# A search among films with (11-20) faces for a given electron affinity

The study searches 12 films with (11-20) faces for one with an electron affinity of 3.99 eV, within 0.06 eV. We compute the electron affinity for one candidate after another, using PBE in GPAW. The structures come from a prior relaxation with PBEsol. From earlier calculations, the band gap of each candidate is known:

```
candidate       crystal structure    film  band gap (eV)
CdZnS2(11-20)                 R3m   3.9 Å           2.61
MgGeSe3(11-20)                R3c   6.6 Å           1.25
GaP(11-20)               wurtzite   3.8 Å           2.02
Mg2AsCl(11-20)                R3m  10.9 Å           0.80
GaBSbN(11-20)                P3m1   3.4 Å           1.51
MgZnSe2(11-20)               P3m1  10.2 Å           2.34
Ga2AsN(11-20)                P3m1   7.1 Å           0.65
GeTe(11-20)                   R3m  10.4 Å           0.57
Pb2SeS(11-20)                P3m1   5.0 Å           1.73
In2TeC(11-20)                 R3m   5.9 Å           0.31
Si2GeC(11-20)                P3m1   3.4 Å           0.00
InAlSb2(11-20)                R3m   4.5 Å           1.31
```

Among films with (11-20) faces, a larger band gap mostly goes with a smaller electron affinity, according to earlier results. The search uses this to pick the next candidate.

The search starts with GaP(11-20) and yields 3.66 eV. The value falls short, so we move to Pb2SeS(11-20), with a smaller band gap of 1.73 eV. It returns 2.55 eV. The result for Pb2SeS(11-20) moves away from the target, against the rule of thumb, so the band gap is not all that counts. The search goes on. Since the value lies below the target, we choose a smaller band gap and calculate Si2GeC(11-20) (0.00 eV), which gives 4.45 eV. A linear estimate from the last two results suggests a band gap of about 0.42 eV. Among those left, In2TeC(11-20) is closest with 0.31 eV. Its result is 4.12 eV. A linear estimate from the last two results suggests a band gap of about 0.43 eV. Among those left, GeTe(11-20) is nearest, at 0.57 eV. Its result is 4.01 eV. This crystal is the one the search looks for, so it ends here.